The task is to find the number of layers that puts the band gap of SnS2 (P6_3mc) at 1.273 eV, with a tolerance of 0.020 eV. We calculate with PBE+D3, using PySCF. All structures were first relaxed with PBE+D3(BJ). The calculations here then started from them. The available settings are 1, 2, 3 and 4 layers. There are no runs at any other setting.

The first calculation, at 2 layers, yields 1.437 eV. 4 layers next, since the result is too high and a single run shows no direction. It gives 1.199 eV. Between 2 layers and 4 layers the result crosses the target. So 3 layers next, giving 1.284 eV. That meets the target of 1.273 eV within the tolerance, which ends the search.